**Locating a crystal with a set minimum direct gap among crystals that contain phosphorus**

Which of 10 crystals that contain phosphorus has a minimum direct gap of 1.7 eV, within 0.1 eV? Candidates are run in turn with LDA (VWN) in FLEUR MaX-R8.1. Relaxation of the structures had been done separately with r2SCAN. The known mean atomic mass of each candidate is listed below.

```
candidate          mean atomic mass (u)
InP (zinc blende)                    73
KCdP (P4/nmm)                        61
AlGa2P3 (P3m1)                       43
CsCdP (P4/nmm)                       92
CuPN2 (I-42d)                        31
Ga3As2P (Cc)                         65
AlInP2 (P-4m2)                       51
RuP2 (Pnnm)                          54
RbCdP (P4/nmm)                       76
Al4As3P (Pmm2)                       45
```

Earlier results for crystals that contain phosphorus show that those with a higher mean atomic mass mostly have a smaller minimum direct gap. This guides the choice of candidates.

First candidate: Al4As3P. Calculated minimum direct gap: 1.3 eV. This is too low, so a crystal with a lower mean atomic mass is next: CuPN2, with 31 u. It gives 2.1 eV. A straight line through the two latest points meets the target near a mean atomic mass of 38 u, so AlGa2P3 (43 u) is chosen. Result: 1.7 eV. The search ends here with this crystal. Total: three runs.